Ti3V3C2N4 (C2/m): the volume per atom as a function of the biaxial strain in the (001) plane

The aim is to find the biaxial strain in the (001) plane at which Ti3V3C2N4 (C2/m) has a volume per atom of 9.005 Å³, to within 0.030 Å³. Each run uses PBE in VASP 6.6.1. No setting other than -2.4, -1.2, 0, +1.2 and +2.4 % is available for a run.

A first calculation at 0 % yields 9.337 Å³.

The current result is too high, and stretching a crystal usually gives it more volume. This points to −2.4 % as the next setting. The run there gives 9.018 Å³. This meets the tolerance. The search is complete.